To find the biaxial strain in the (0001) plane at which La4HfTi3O14 (R-3m) has a density of 6.46 g/cm³ (within 0.01 g/cm³), I ran a series of PBE calculations with VASP. We can run the calculation at -3.6, -2.4, -1.2 and 0 % and at no other setting.

A first calculation at -1.2 % comes out at 6.29 g/cm³.

At this point the result is too low. We know that stretching a crystal usually lowers its density, so the search moves to -3.6 %, and that run gives 6.46 g/cm³.

The result is within the tolerance, which ends the search after two runs.